# Selecting a crystal with a set band gap from crystals with the zinc-blende structure

Which of 8 crystals with the zinc-blende structure has a band gap of 1.19 eV, within 0.06 eV? Candidates are calculated one at a time with PBE+D3(BJ) in VASP. The volume per atom of every candidate is known from earlier calculations and is listed below.

```
candidate	volume per atom (Å³)
AgI	34.3
CdS	25.2
BN	5.9
SiC	10.3
ZnS	19.5
CdTe	34.7
CdSe	28.7
BP	11.4
```

For crystals with the zinc-blende structure, the band gap is mostly smaller where the volume per atom is larger, according to earlier results. The next candidate is chosen on this basis.

1. CdSe comes first and gives 0.58 eV.
2. To raise the result, CdS is tried, with a smaller volume per atom of 25.2 Å³. It gives 1.13 eV.

This is the crystal being looked for. The search ends after two runs.